To locate the pressure that brings the volume per atom of Ti6AlSiC4 (P-6m2) to 12.197 Å³ (tolerance 0.030 Å³), we carried out a series of MACE-MPA-0 calculations with MACE 0.3.16. Calculations are available only at the following settings: 0, 2, 4 and 8 GPa.

The first run, at 0 GPa, gives 12.352 Å³. Because pressure lowers the volume per atom, a value that is too high indicates on which side the target lies. The next run was therefore made at 4 GPa and yielded 12.059 Å³.

A linear estimate from the last two results places the target near 2.1 GPa. At the closest available setting, 2 GPa, we obtain 12.196 Å³. This agrees with the target of 12.197 Å³ within the tolerance, and the search ends after three runs.